### Pressure as a control on the mean nearest-neighbour distance of GeSnS2 (Pmn2_1)

This exercise finds the pressure giving GeSnS2 (Pmn2_1) a mean nearest-neighbour distance of 2.5725 Å, within 0.0020 Å. All runs are rVV10 calculations in VASP. Only the settings 0, 2, 4 and 8 GPa are available for runs.

A first run at 8 GPa returns 2.5403 Å.

It is known that pressure usually brings the atoms closer together. The value so far is too low, so the next run uses 2 GPa, with a result of 2.5718 Å. The deviation from the target of 2.5725 Å is within the tolerance, so no further runs are needed.